We seek the share of Al replaced by Ga at which SrAlSiH (P3m1) has a mean nearest-neighbour distance of 2.1038 Å, to within 0.0009 Å, and we use PBEsol in VASP 6.6.1 to find it. Our calculations admit no settings other than 0, 25, 50, 75 and 100 %.

The first run, at 100 %, gives 2.0975 Å. An extreme setting starts the search, and its result falls short of the target. This leaves candidates on one side only. Among them, 75 % comes next and gives 2.1009 Å. A straight line through the two latest runs meets the target near 54 %. The closest setting on offer is 50 %. It returns 2.1042 Å. This meets the target 2.1038 Å within the tolerance and ends the search after three runs.